The question is at which pressure the lattice parameter a of TaCr5N6 (P-6m2) reaches 2.7117 Å, within 0.0020 Å. Calculations with PBE in VASP answer it. The available settings are limited to 0, 3, 6 and 12 GPa.

The search starts at 0 GPa. The result is 2.7459 Å. At this point the value is too high. The relevant fact is that pressure usually shortens the lattice parameters. This points to 3 GPa as the next setting. The run gives 2.7368 Å. A straight line through the two latest runs suggests about 11.3 GPa. The run is made at 12 GPa, the closest available setting. It gives 2.7117 Å. This value is close enough to 2.7117 Å. The search ends after three runs.